Which of 15 crystals that contain mercury reaches a maximum zone-centre phonon frequency without LO shift of 534.47 cm⁻¹, within 20.00 cm⁻¹? To answer this, I computed the maximum zone-centre phonon frequency without LO shift of one candidate at a time with MACE-MPA-0 in MACE 0.3.16.

From earlier calculations, I compiled the volume per atom of all candidates, as listed below.

```
candidate           volume per atom (Å³)
LuYHg6 (R-3m)                       23.4
Ba2CdHgO4 (P4/mmm)                  21.4
AlCu5Hg2 (I4/mmm)                   14.7
Mg3Zn2HgO6 (Cm)                     13.1
NaHgAs3O6 (R3)                      19.0
ZnHg2S3 (P3m1)                      24.7
MgZn2HgTe4 (P-4m2)                  32.7
MgCd3HgTe5 (Imm2)                   36.5
ZnHgSeO (P3m1)                      19.2
ZrHgN2 (R-3m)                       13.7
Hg8Te3Se2S3 (Pm)                    31.8
Y4GaAgHg2 (R-3m)                    24.8
ZnHg3Se2S2 (P3m1)                   27.1
MgHg4O5 (R3m)                       17.2
CaHgSnSe3 (P-6)                     34.6
```

The choice of candidates was guided by earlier results for crystals that contain mercury, in which a larger volume per atom was mostly accompanied by a lower maximum zone-centre phonon frequency without LO shift.

The first candidate was Mg3Zn2HgO6, for which I obtained a maximum zone-centre phonon frequency without LO shift of 571.58 cm⁻¹. With the result too high, I selected AlCu5Hg2, which has a larger volume per atom of 14.7 Å³. It yielded 276.16 cm⁻¹. A straight line through the last two results puts the target at a volume per atom of about 13.3 Å³. Of the remaining candidates, ZrHgN2 comes closest, at 13.7 Å³, and it gave 526.62 cm⁻¹. The crystal thus meets the criterion, and the search was complete after three runs.